The thickness of a film with (110) faces at which the band gap of LiCl (rock salt) equals 5.71 eV, to within 0.03 eV, is found by calculations in GPAW with rSCAN. The structures used here are those relaxed with PBEsol. Runs can be carried out at 5.4, 9, 12.6 and 16.1 Å and at no other setting.

A first calculation at 16.1 Å returns 5.84 eV.

The first run lies at a limit of the range, and its result is too high. Only one direction is left. The run at 12.6 Å gives 5.82 eV.

Not yet far enough. Continuing to 9 Å yields 5.71 eV.

The deviation from the target 5.71 eV is within the tolerance. The search ends here.